Using PBE in Quantum ESPRESSO, I calculate the net spin moment per atom of one candidate at a time until one of 12 films that contain palladium reaches 0.599 μB, within 0.040 μB.

I start from the density of states near the Fermi level of each candidate, known from earlier calculations:

```
candidate        crystal structure                     film  DOS within 0.2 eV of the Fermi level (states/eV per atom)
Ni3Pd(111)              Cu3Au type                    4.2 Å                                                       1.88
FePd3(111)              Cu3Au type                    4.5 Å                                                       1.03
FeCo2Ni2Pd(001)                  –  12 Å, Pd at the surface                                                       1.06
Ni2Pd7(110)                      –  12 Å, Ni at the surface                                                       1.65
Co5Pd2(0001)                     –  14 Å, Pd at the surface                                                       1.05
Co4Pd(010)                    Immm                    7.1 Å                                                       1.22
FeCoPd(100)                   I4mm                    5.8 Å                                                       0.84
FePd(11-20)                WC type                    6.8 Å                                                       0.92
Ni5Pd(100)                    C2/m                   12.4 Å                                                       1.83
Ni2Pd(10-10)             CdI2 type                   11.4 Å                                                       1.67
MnCoPd2(110)                  Pmmm                    6.7 Å                                                       1.00
CoPd(001)                    Fd-3m                    3.8 Å                                                       1.11
```

Among films that contain palladium, a higher density of states near the Fermi level mostly goes with a smaller net spin moment per atom, as earlier results show. This tells me which candidate to try.

For FePd3(111), the first crystal I calculate, the result is 1.054 μB. The result lies above the target. Next I take Co4Pd(010), with a higher density of states near the Fermi level of 1.22 states/eV per atom, and obtain 1.513 μB. The rule of thumb fails for Co4Pd(010): its result lies further from the target. So the density of states near the Fermi level is only part of the picture, and I keep searching. To bring the value down, I go to a crystal with a higher density of states near the Fermi level: Ni5Pd(100) (1.83 states/eV per atom). It gives 0.657 μB. Fitting a straight line through the two latest results, I estimate a density of states near the Fermi level of about 1.87 states/eV per atom. No remaining crystal is closer than Ni3Pd(111), with 1.88 states/eV per atom, which gives 0.626 μB. That matches the target of 0.599 μB, and I stop after four runs.